## Screening crystals of space group P-4m2 that contain sulfur for a chosen lattice parameter a

The target is a lattice parameter a of 4.2144 Å, within 0.0300 Å. The candidates are 8 crystals of space group P-4m2 that contain sulfur. Each run uses SCAN in VASP on one candidate. The candidates and their known mean atomic mass are listed below.

| candidate | mean atomic mass (u) |
|---|---|
| Hg2TeS | 140 |
| ZnBeS2 | 35 |
| MgZnS2 | 38 |
| Cd2SeS | 84 |
| Zn2TeS | 73 |
| Zn2SeS | 60 |
| Be2SeS | 32 |
| Cd2TeS | 96 |

For crystals of space group P-4m2 that contain sulfur, earlier results link mean atomic mass and lattice parameter a. A higher value of one mostly comes with a higher value of the other. The choice of candidates follows this. The first candidate is Hg2TeS. Its lattice parameter a comes out as 4.3961 Å. This result is too high. A crystal with a lower mean atomic mass is therefore next. This is Cd2TeS, with a mean atomic mass of 96 u. It gives 4.4065 Å. Cd2TeS does not follow the rule of thumb. Its result lies further from the target. Clearly the mean atomic mass is not the whole story, and the search continues. To bring the value down toward the target, a lower mean atomic mass was tried: Zn2TeS, at 73 u, which gave 4.0734 Å. A linear estimate from the last two results gives a mean atomic mass of about 83 u. The closest remaining candidate is Cd2SeS, with 84 u. Its result is 4.2319 Å. This is within the tolerance. This crystal is the one sought.